### Exercise: finding a wanted formation energy among crystals that contain selenium

The task is to find, among 11 crystals that contain selenium, a crystal with a formation energy of -0.8151 eV/atom, within 0.0300 eV/atom. The formation energy is computed for one candidate after another, using PET-OMat-S+D3(BJ) in UPET 0.3.1. The table lists the volume per atom of each candidate. These values come from earlier calculations.

```
candidate           volume per atom (Å³)
MoSeS (C2/m)                      18.633
In8Te2Se3S3 (P3m1)                29.473
Sb3As5Se12 (Pm)                   24.952
In4Se3S (P3m1)                    28.556
GeSn4Se5S5 (P3m1)                 23.478
Cd5PbTeSe3S2 (Cm)                 29.917
MgZn2Te2Se (I-4m2)                27.749
Sn3SeS5 (P3m1)                    23.192
Hg5Te4Se (I-4)                    33.999
Cd5HgTe3Se3 (Cm)                  31.779
Cd6SeS5 (P-62m)                   20.795
```

Among crystals that contain selenium, a larger volume per atom mostly goes with a higher formation energy. This is known from earlier results. It helps us choose the next candidate. Step 1: calculate Cd5PbTeSe3S2. The result is -0.4912 eV/atom. We are above the target. We therefore move to a smaller volume per atom. The candidate Sn3SeS5 has 23.192 Å³ and gives -0.5117 eV/atom. This is too high. So we choose a crystal with a smaller volume per atom: MoSeS, with 18.633 Å³. It gives -0.8498 eV/atom. A linear estimate from the last two results suggests a volume per atom of about 19.101 Å³. Among those left, Cd6SeS5 is nearest, at 20.795 Å³. Its result is -0.5594 eV/atom. Step one is to fix the range. By the search rule and the results so far, the volume per atom of the wanted crystal lies between 18.633 Å³ and 20.795 Å³. Step two is to compare the untried candidates with this range. No candidate falls within it. The closest result stays with MoSeS, at -0.8498 eV/atom.